### A search over the biaxial strain in its plane for the density of states near the Fermi level of NbMoS4 (single layer)

The aim of this search is to find the biaxial strain in its plane at which the density of states near the Fermi level of NbMoS4 (single layer) reaches 0.446 states/eV per atom, within 0.003 states/eV per atom. The question is answered with PBE calculations in GPAW with local orbitals. Runs can be carried out only at -2, -1, 0, +1 and +2 %, so the answer has to be found among these settings.

The first calculation, at 0 %, gives 0.473 states/eV per atom. Because the result is too high and a single run cannot reveal the direction to take, a further calculation follows at +2 %. It gives 0.439 states/eV per atom.

The runs at 0 % and +2 % fall on either side of the target, and so +1 %, lying between them, is chosen next. It yields 0.455 states/eV per atom. The target of 0.446 states/eV per atom lies between the results for +1 % and +2 %, which are neighbouring settings, yet neither result falls within the tolerance. The closest is +2 %, with 0.439 states/eV per atom. A straight line between the two results reaches the target at about +1.6 %.